This search looks for the pressure that brings the density of TiNb (R-3m) to 6.56 g/cm³, within 0.02 g/cm³, using PET-OMat-S in UPET 0.3.1. The settings open to us are limited to 0, 2.5, 5 and 10 GPa.

The first run, at 0 GPa, gives 6.45 g/cm³.

Next run: 5 GPa, chosen because the value is too low and pressure raises the density. It gives 6.68 g/cm³.

A linear estimate from the last two runs points to about 2.4 GPa. The closest available setting, 2.5 GPa, gives 6.56 g/cm³.

Close enough to 6.56 g/cm³, and the search stops here.